### Search of crystals that contain indium for a crystal of given effective hole mass

This brief looks among 11 crystals that contain indium for one with an effective hole mass of 0.37 mₑ, with a tolerance of 0.03 mₑ. Runs use LDA in GPAW 26.7.0, one candidate at a time.

For each candidate, the band gap is already known from earlier calculations:

| candidate | structure | band gap (eV) |
|---|---|---|
| LiInS2 | P3m1 | 0.579 |
| GaInSe2 | P6_3mc | 0.377 |
| InAlSb2 | P-4m2 | 0.605 |
| Al4GaIn3As8 | Amm2 | 0.780 |
| GaInS2 | R3m | 0.895 |
| In4SeS3 | P3m1 | 0.612 |
| Al2GaInN4 | P-42m | 2.075 |
| LiInO2 | I4_1/amd | 2.082 |
| Al3InP4 | P-43m | 1.612 |
| In2SeS | P-6m2 | 0.456 |
| ScInSi2O7 | C2 | 3.728 |

Guide for the choice: in earlier results for crystals that contain indium, crystals with a larger band gap have mostly had a larger effective hole mass.

The search begins with Al2GaInN4, with an effective hole mass of 0.50 mₑ.

Above the target, so the next candidate should have a smaller band gap. GaInS2, at 0.895 eV, gives 0.27 mₑ.

A linear estimate places the target at about 1.408 eV in band gap. Among the remaining crystals, Al3InP4 (1.612 eV) is nearest. Its result is 0.36 mₑ.

This crystal meets the target, which ends the search after three runs.